### Locating a required maximum zone-centre phonon frequency without LO shift among crystals that contain antimony

Which of these 13 crystals that contain antimony reaches a maximum zone-centre phonon frequency without LO shift of 346.2 cm⁻¹, within 20.0 cm⁻¹? Candidates are calculated singly with SevenNet-0 in SevenNet 0.13.0.

From earlier calculations, the candidates have the following values of mean nearest-neighbour distance.

| candidate | mean nearest-neighbour distance (Å) |
|---|---|
| Al2GaBSb3N (Amm2) | 2.083 |
| AlInSbN (R3m) | 2.140 |
| GaSbN2 (P3m1) | 2.029 |
| ZrNi2Sb (P6_3/mmc) | 2.613 |
| In2SbP (P4/mmm) | 2.922 |
| InNi2Sb (P-6m2) | 2.544 |
| In6Sb2AsP3 (Cm) | 2.634 |
| LiZr2SbO6 (P4/mmm) | 2.223 |
| TaSbO4 (I-4m2) | 2.046 |
| CuSbSe2 (R-3m) | 2.740 |
| Ba3CdSb2O9 (P-3m1) | 2.212 |
| Ga5Sb2As2P (R3m) | 2.502 |
| AuSbTe2 (P3m1) | 2.843 |

Earlier results for crystals that contain antimony show that a larger mean nearest-neighbour distance mostly goes with a lower maximum zone-centre phonon frequency without LO shift. This guides the choice.

The search begins with In2SbP, giving 150.8 cm⁻¹. Too low, so the next pick has a smaller mean nearest-neighbour distance: ZrNi2Sb, 2.613 Å, giving 172.8 cm⁻¹. This is too low, so a crystal with a smaller mean nearest-neighbour distance comes next: Ga5Sb2As2P, with a mean nearest-neighbour distance of 2.502 Å. It gives 337.5 cm⁻¹. This is the one looked for. It agrees with 346.2 cm⁻¹ within the tolerance.